The task in this exercise is to find the biaxial strain in the (100) plane that brings the density of Ba4NbInO8 (C2/m) to 5.85 g/cm³, to within 0.01 g/cm³, using MACE-MPA-0 as implemented in MACE 0.3.16. Calculations are available only at the following settings: 0, +1, +2 and +3 %.

The first run, at 0 %, gives 6.07 g/cm³. Physics tells us that stretching a crystal usually lowers its density. With the current value too high, the search moves to +2 %, which gives 5.93 g/cm³. A straight line through the last two runs reaches the target at about +3.1 %. The nearest available setting is +3 %, which gives 5.86 g/cm³. With this result inside the tolerance, the search ends after three runs.

For reference, all runs from this exercise are collected here in the order they were carried out.

```
strain (%)  density (g/cm³)
0                      6.07
2                      5.93
3                      5.86
```